Tuning the volume per atom of Cs2Sn4Br5Cl5 (Cm) through the strain along [100] under uniaxial stress

The volume per atom of Cs2Sn4Br5Cl5 (Cm) is to be brought to 35.77 Å³, within 0.06 Å³, by choice of the strain along [100] under uniaxial stress. Runs at several settings are calculated with PBE in CP2K 2026.2. Runs can be performed at the following settings only: -2.4, -1.2, 0, +1.2 and +2.4 %.

At 0 %, a value of 36.34 Å³ is found in the first run. Because stretching a crystal usually gives it more volume, a value that is too high indicates on which side the next setting should lie. The setting -2.4 % was taken and yielded 35.80 Å³. Since the tolerance is satisfied, the search stops at this point, after two runs.